It was to be determined at which pressure the density of WMoS4 (P-6m2) comes to 6.719 g/cm³ within 0.007 g/cm³. Calculations were performed with SevenNet at the SevenNet-0+D3(BJ) level. No runs can be carried out except at 0, 0.5, 1 and 1.5 GPa.

A first calculation was made at 1 GPa, yielding 6.674 g/cm³.

A value that is too low has been obtained up to this point. Since pressure raises the density, the setting 1.5 GPa is selected next, and the result is 6.715 g/cm³. The target of 6.719 g/cm³ is thus met within the tolerance, and the search is ended after two runs.